### Finding the pressure at which CrMoB8 (C2/m) has a desired volume per atom

The aim was to find the pressure at which CrMoB8 (C2/m) attained a volume per atom of 7.908 Å³ within 0.010 Å³. Calculations were performed with PBE in VASP. Only the settings 0, 3, 6 and 9 GPa were available for the calculations.

The first run, at 0 GPa, gave 8.001 Å³.

It is known that pressure lowers the volume per atom. As the current value was too high, 6 GPa was tried next and yielded 7.832 Å³.

A linear estimate based on the last two runs gave about 3.3 GPa, and the next calculation was made at the nearest setting, 3 GPa. It gave 7.914 Å³.

With this value within the tolerance, the search ended.